## Locating the pressure at which ScTa2GaO8 (Imm2) reached the desired minimum direct gap

For ScTa2GaO8 (Imm2), the aim was to find the pressure at which the minimum direct gap came to 2.42 eV, to within 0.01 eV. This was done by calculations with PBE, using VASP. No settings other than 0, 2.5, 5, 7.5 and 10 GPa could be used for the runs.

The first run, at 0 GPa, gave 2.38 eV. The opening run sat at the limit of the available settings and fell short of the target. With every remaining setting lying on one side, 5 GPa followed and gave 2.45 eV.

The last two runs, joined by a straight line, pointed to about 2.9 GPa. The next run was therefore made at 2.5 GPa, the nearest setting available, and gave 2.42 eV. This lay within the tolerance of the target, and the search ended there after three runs.